**Crystals of space group P31m that contain arsenic with a chosen bulk modulus**

Which of these 13 crystals of space group P31m that contain arsenic has a bulk modulus of 69.0 GPa, within 2.0 GPa? The bulk modulus is calculated with PBEsol in VASP 6.6.1, one candidate at a time.

The table below lists the mean nearest-neighbour distance of each candidate, taken from earlier calculations.

```
candidate      mean nearest-neighbour distance (Å)
Al6Sb2As3P                                    2.46
Ga6As5N                                       2.24
Al6As5N                                       2.22
Al3Ga2BAs6                                    2.29
Al3Ga3SbAs3P2                                 2.42
Al6SbAs5                                      2.48
Ga3B3As5N                                     1.97
Al3Ga3Sb2As3P                                 2.45
Al6SbAs3P2                                    2.43
In6As5N                                       2.43
Al3In3SbAs3P2                                 2.49
Al6AsN5                                       1.94
Rb3As5O9                                      1.95
```

The choice here is guided by earlier results for crystals of space group P31m that contain arsenic, where a larger mean nearest-neighbour distance has mostly come with a lower bulk modulus.

A first calculation for Al3Ga3SbAs3P2 yields a bulk modulus of 72.2 GPa. To bring the value down, a crystal with a larger mean nearest-neighbour distance is needed. Al6SbAs3P2, with a mean nearest-neighbour distance of 2.43 Å, gives 73.3 GPa. With Al6SbAs3P2, the result went the wrong way. The mean nearest-neighbour distance alone does not decide the outcome, and the search carries on. To bring the value down, a crystal with a larger mean nearest-neighbour distance is needed. Al6Sb2As3P, with a mean nearest-neighbour distance of 2.46 Å, gives 67.0 GPa. This crystal is within the tolerance, and the search is complete.